Let's find a crystal among 9 crystals of three elements whose elastic constant C13 is 39 GPa, within 1 GPa. We run SIESTA with WC on one candidate at a time.

The table below lists the mean nearest-neighbour distance for each candidate, taken from earlier calculations.

| candidate | mean nearest-neighbour distance (Å) |
|---|---|
| Mg3BN3 (P4/mmm) | 1.78 |
| HgPbS2 (P3m1) | 2.61 |
| AlGa2Sb3 (I-4m2) | 2.67 |
| YIn2N3 (P-3m1) | 2.37 |
| GaInP2 (P-4m2) | 2.43 |
| Al2SbAs (R3m) | 2.53 |
| CaMg2Bi2 (P-3m1) | 3.01 |
| Na4HgAs2 (R-3m) | 2.78 |
| Hg3TeS2 (I-4m2) | 2.61 |

Earlier results give a useful rule for crystals of three elements: where the mean nearest-neighbour distance is larger, the elastic constant C13 is mostly lower. We let this guide the choice.

First up is GaInP2, with an elastic constant C13 of 54 GPa.

Too high. HgPbS2, whose mean nearest-neighbour distance is 2.61 Å, is larger in mean nearest-neighbour distance and gives 40 GPa.

This is the crystal we were looking for, so the search ends here.